To find the biaxial strain in the (001) plane that brings the strain normal to the plane of MgZn2O3 (C2/m) to −1.1 % (tolerance 0.1 %), we ran a series of PBEsol calculations in VASP 6.6.1. Within this study, runs can be made at -1.5, -0.75, +0.75 and +1.5 % and at no other setting.

A first calculation at +0.75 % results in −0.5 %. At this stage the result was too high. It is known that a crystal that is stretched in a plane usually gets thinner across it, so +1.5 % was chosen next, giving −1.1 %. This lies within the tolerance, and the search for −1.1 % ended after two runs.